**Finding among crystals of space group P-6m2 a crystal with a given formation energy**

Among 10 crystals of space group P-6m2, the workflow searches for one with a formation energy of -1.3252 eV/atom within 0.0600 eV/atom. The formation energy is obtained from r2SCAN calculations in VASP 6.6.1, one candidate at a time.

The mean atomic mass of each candidate is already known and is listed below.

```
candidate  mean atomic mass (u)
TaNb2VN4                   59.2
Cs2TiPCl                   76.0
ZnIn2GeO6                  46.4
InAgSb2                   116.6
Zn2PF                      45.2
Rh9Mo                     102.2
Cs3Ag3Bi2                 142.5
TaNb7N8                    59.0
Ti6AlSn                    54.1
Nb2AsP                     72.9
```

In earlier results for crystals of space group P-6m2, the formation energy mostly rises with the mean atomic mass, so that a higher mean atomic mass goes with a higher formation energy. The candidates are chosen accordingly. The first crystal to be calculated is InAgSb2, and the result is 0.0725 eV/atom. Because the value is too high, the search turns to ZnIn2GeO6, which has a lower mean atomic mass (46.4 u). The calculation gives -1.6660 eV/atom. The last two results, joined by a straight line, meet the target at a mean atomic mass of about 60.2 u. Of the remaining crystals, TaNb2VN4 (59.2 u) is closest. It gives -1.3305 eV/atom. That meets the target of -1.3252 eV/atom within the tolerance, and the search stops after three runs.